**Tuning the minimum direct gap of SiSnSe4 (C2) by means of the biaxial strain in the (010) plane**

The aim here is to find the biaxial strain in the (010) plane at which SiSnSe4 (C2) has a minimum direct gap of 0.86 eV, within 0.01 eV, using PBEsol calculations in VASP. No intermediate settings are available, as runs are limited to -4.5, -3, -1.5 and 0 %.

A first calculation at 0 % returns 0.95 eV. The first run used a setting at the end of the available range, and its result was too high. Only settings on one side therefore remain, and the next to try is −1.5 %, which gives 0.91 eV. Drawing a straight line through the two most recent points suggests about −3.4 %. The closest setting that can be used is −3 %, yielding 0.86 eV. This lies within the tolerance, so the search ends.